A crystal with a prescribed formation energy from among crystals of space group Cm that contain nitrogen

Which of 12 crystals of space group Cm that contain nitrogen reaches a formation energy of -1.3858 eV/atom, within 0.0300 eV/atom? To answer this, I computed the formation energy of one candidate at a time with PBEsol in the unnamed plane-wave code. Table 1 lists the volume per atom of each candidate, taken from earlier calculations.

\begin{tabular}{lr}
\hline
candidate & volume per atom (Å³) \\
\hline
Sc3AlBN5 & 10.33 \\
YSc2Ga2InN6 & 11.43 \\
AlGaInN3 & 12.26 \\
AlGa3PN3 & 13.09 \\
AlGaIn3N5 & 13.48 \\
ScAlIn2N4 & 13.77 \\
Ga3InN4 & 12.35 \\
AlIn7N8 & 14.76 \\
TaW2CN2 & 10.31 \\
TiTaN2 & 12.37 \\
HfTi2Nb3C3N3 & 10.60 \\
YGa2BN4 & 11.34 \\
\hline
\end{tabular}

Within crystals of space group Cm that contain nitrogen, earlier calculations show that the formation energy mostly rises together with the volume per atom, such that a larger volume per atom means a higher formation energy. The search followed this trend.

The search opened with AlGaIn3N5, which yielded -0.3622 eV/atom. The result lies above the target, which calls for a smaller volume per atom. I took Sc3AlBN5, at 10.33 Å³, and its calculation gave -1.3903 eV/atom. This crystal is therefore the one I was looking for.